### Finding the biaxial strain in the (0001) plane at which Mg2Zn5CdSe8 (R3m) reaches a target band gap

To answer at which biaxial strain in the (0001) plane the band gap of Mg2Zn5CdSe8 (R3m) reaches 0.872 eV within 0.004 eV, runs with PBE in Quantum ESPRESSO 7.5 are carried out. Within this work, runs are possible at -3, -2, -1 and 0 % and at no other settings.

First, 0 % is tried, giving 0.955 eV. A value that is too high at an end of the range leaves just one direction to go. So the search moves to -2 %. This run gives 0.910 eV. Drawing a straight line through the last two results puts the target at about -3.7 %, so the next run is at -3 %, the nearest setting available. It gives 0.872 eV. With this value inside the tolerance, the search is complete after three runs.

All of the runs described so far are summarised below, in the sequence in which they were performed.

| strain (%) | band gap (eV) |
|---|---|
| 0 | 0.955 |
| -2 | 0.910 |
| -3 | 0.872 |